Formation energy across crystals with the cubic perovskite structure: locating a target value

Among 9 crystals with the cubic perovskite structure, we seek one whose formation energy is -2.7944 eV/atom within 0.0400 eV/atom, calculating candidates one by one with PET-MAD-S 1.6+D3(BJ) in UPET.

The following table collects the volume per atom of each candidate from earlier calculations.

\begin{tabular}{lr}
\hline
candidate & volume per atom (Å³) \\
\hline
NaCdF3 & 16.2 \\
CsCdF3 & 17.7 \\
RbCdF3 & 16.9 \\
KCdF3 & 16.6 \\
CsPbCl3 & 35.9 \\
CsPbF3 & 22.3 \\
CsPbI3 & 50.0 \\
RbMgF3 & 13.2 \\
CsPbBr3 & 41.1 \\
\hline
\end{tabular}

The choice is guided by earlier results for crystals with the cubic perovskite structure: in these, a larger volume per atom mostly comes with a higher formation energy.

The first candidate is CsPbCl3, with a formation energy of -1.8273 eV/atom.

A value that is too high calls for a smaller volume per atom, so CsCdF3, whose volume per atom is 17.7 Å³, is calculated next, giving -2.7737 eV/atom.

This is the crystal that matches -2.7944 eV/atom, found after two runs.